**Finding the pressure that gives InSe (P6_3/mmc) a target band gap**

The target here is a band gap of 0.250 eV for InSe (P6_3/mmc), accepted within 0.006 eV. Runs at different values of the pressure are calculated with rev-vdW-DF2 in VASP until one meets it. The set of settings for which runs can be carried out is fixed to 0, 0.5, 1 and 2 GPa.

The first run, at 0 GPa, gives 0.222 eV. With the first run at the edge of the available settings already too low, the search can only continue in one direction. It proceeds to 1 GPa, where the result is 0.267 eV. The last two results define a straight line that reaches the target at about 0.62 GPa. Since the closest setting available is 0.5 GPa, the next run uses it and gives 0.239 eV. The target of 0.250 eV lies between the results for 0.5 GPa and 1 GPa, which are neighbouring settings, but neither result is within the tolerance. The closest is 0.5 GPa, with 0.239 eV. A straight line between the two results reaches the target at about 0.70 GPa.